We ask at which pressure the mean nearest-neighbour distance of ZrIn2S2N2 (P-6m2) reaches 2.410 Å, within 0.003 Å, and answer this with BLYP calculations in VASP 6.6.1. Calculations are available only at the following settings: 0, 2, 4 and 8 GPa.

The search opens with a run at 0 GPa, which gives 2.465 Å. The current value is too high, and the physics offers a clear guide here: pressure usually brings the atoms closer together. Following this, the search turns to 4 GPa, where the value is 2.435 Å. Fitting a straight line to the last two results gives an estimate of about 7.3 GPa. The nearest available choice is 8 GPa, where the calculation returns 2.409 Å. This meets the target of 2.410 Å within the tolerance, which concludes the search after three runs.